## Searching crystals that contain oxygen for a given elastic constant C11

There are 14 candidates, all crystals that contain oxygen. The goal is an elastic constant C11 of 68.08 GPa, with a tolerance of 10.00 GPa. Calculations use MACE-MPA-0 in MACE 0.3.16, one crystal at a time.

The table lists the formation energy for each candidate. The values come from earlier calculations.

```json
[
  {"candidate": "ZnCd4O5 (I4/m)", "formation energy (eV/atom)": -1.1853},
  {"candidate": "LuTaO4 (I4_1/amd)", "formation energy (eV/atom)": -3.3357},
  {"candidate": "ZrSiO4 (P-42_1m)", "formation energy (eV/atom)": -2.9792},
  {"candidate": "LiSbO2 (R-3m)", "formation energy (eV/atom)": -1.4041},
  {"candidate": "SiSn6O8 (F-43m)", "formation energy (eV/atom)": -1.7354},
  {"candidate": "BaSc2SnO6 (R3)", "formation energy (eV/atom)": -2.9145},
  {"candidate": "Li16Ta2As8O (R-3)", "formation energy (eV/atom)": -0.7731},
  {"candidate": "YScIn2O6 (P-3m1)", "formation energy (eV/atom)": -2.6209},
  {"candidate": "KSrNbPO6 (F-43m)", "formation energy (eV/atom)": -2.3448},
  {"candidate": "ScAlIn2O6 (P-6m2)", "formation energy (eV/atom)": -2.5278},
  {"candidate": "HfTiPb2O6 (R3m)", "formation energy (eV/atom)": -2.5881},
  {"candidate": "Sc2ZnSnO6 (P-6m2)", "formation energy (eV/atom)": -2.4854},
  {"candidate": "LaYAl2O6 (P4/mmm)", "formation energy (eV/atom)": -3.3968},
  {"candidate": "KAgO (R3m)", "formation energy (eV/atom)": -0.5575}
]
```

Earlier results for crystals that contain oxygen show a trend. Those with a higher formation energy mostly have a lower elastic constant C11. This guides the choice.

1. First up: Sc2ZnSnO6, with a calculated elastic constant C11 of 186.63 GPa.
2. The result exceeds the target. So the search moves to a higher formation energy, picking LiSbO2 (−1.4041 eV/atom). The result is 125.18 GPa.
3. The value lies above the target. A candidate with a higher formation energy is needed. Li16Ta2As8O, at −0.7731 eV/atom, gives 70.04 GPa.

This crystal fits the requirement. No further candidates are needed.